I ask at which biaxial strain in the (111) plane the minimum direct gap of CaTe (rock salt) reaches 2.290 eV, within 0.010 eV, and answer this with PBEsol calculations in Quantum ESPRESSO 7.5. For this question I was limited to -3, -2, -1 and 0 %.

I start at 0 % and obtain 2.451 eV.

I began at an extreme of the setting range and obtained a value above the target. That left settings on one side only, and I continued with -2 %, which yielded 2.293 eV. This is close enough to 2.290 eV to meet the tolerance, and I stopped there.